The aim is to find, among 9 point defects in crystals that contain hydrogen, a crystal with a substitution energy of 0.6 eV, accepted within 0.1 eV. Each candidate is calculated separately with r2SCAN, using GPAW.

Previous calculations have determined the distance to the site's neighbours of each candidate. These values are collected in the table below.

```
candidate	crystal structure	defect	mean distance to neighbours (Å)
KH	rock salt	Cs-doped, cell of 32 atoms	2.99
RbLi2H3	P-3m1	Mg-doped, cell of 24 atoms	2.07
KHF2	I4/mcm	Rb-doped, cell of 32 atoms	2.83
NbH2	fluorite	C-doped, cell of 24 atoms	1.99
CsRbH2	P4/mmm	Ba-doped, cell of 32 atoms	2.92
CaMg3H8	Immm	Au-doped, cell of 24 atoms	1.92
TiH2	fluorite	W-doped, cell of 48 atoms	1.87
BaH2	Pnma	La-doped, cell of 24 atoms	2.53
NaH	rock salt	Sn-doped, cell of 32 atoms	2.56
```

The choice of candidates is guided by earlier results for point defects in crystals that contain hydrogen: there, a larger distance to the site's neighbours mostly comes with a lower substitution energy.

The first calculation is for C-doped NbH2. Its substitution energy comes out as 1.6 eV.

The result is above the target. The search therefore moves to a crystal with a larger distance to the site's neighbours, La-doped BaH2 (2.53 Å), which gives 0.6 eV.

That meets the target of 0.6 eV within the tolerance, and the search stops after two runs.